# Screening crystals of space group P-6m2 by electronic permittivity

Among 16 crystals of space group P-6m2, we look for one with an electronic permittivity of 7.7 ± 0.2. Candidates are calculated one by one with PBEsol in VASP 6.6.1. Known minimum direct gaps from earlier calculations, one per candidate:

| candidate | minimum direct gap (eV) |
|---|---|
| GaInBi2O6 | 1.9 |
| Sc3GaN4 | 1.3 |
| Sc2CuAgO4 | 2.3 |
| Y2ScAlO6 | 3.1 |
| Mg3ZnO4 | 2.7 |
| Sc3AlN4 | 1.6 |
| Na2Be3S4 | 2.3 |
| Cs3BrCl2 | 4.5 |
| HfSiO4 | 4.9 |
| KSrSiO3F | 2.9 |
| BaCaO2 | 2.8 |
| ZrSiO4 | 5.0 |
| Mg2ScSe3F | 1.5 |
| AlGaIn2O6 | 2.1 |
| SrCaO2 | 3.3 |
| KSrCO3F | 4.2 |

Earlier results for crystals of space group P-6m2 show that those with a larger minimum direct gap mostly have a lower electronic permittivity. This guides the choice.

The first calculation, for HfSiO4, gives an electronic permittivity of 2.2. This is too low, so the next candidate has a smaller minimum direct gap: Mg2ScSe3F, at 1.5 eV. It gives 7.9. This is the crystal the search was looking for. It took two runs.